# Selecting from crystals of space group P6_3/mmc by effective electron mass

Using PBE in SIESTA, we calculate the effective electron mass of 8 crystals of space group P6_3/mmc one at a time until we find one that reaches 0.312 mₑ within 0.006 mₑ. Each candidate's band gap is already available from earlier calculations, and the table below sets these values out.

```
candidate  band gap (eV)
NaInO2               0.8
YAlO3                3.6
CaClF                5.6
AlInO3               2.0
NaLiS                3.0
CsInO2               1.8
CsLiS                2.4
LuAlO3               3.3
```

Within crystals of space group P6_3/mmc, earlier results show that a larger effective electron mass is mostly found together with a larger band gap, and we let this guide the choice.

Our first choice is LuAlO3, for which we obtain 0.368 mₑ. Since the result is too high, CsLiS comes next. Its band gap of 2.4 eV is smaller. The calculation gives 0.316 mₑ. With this result inside the tolerance, we have found the crystal we were looking for.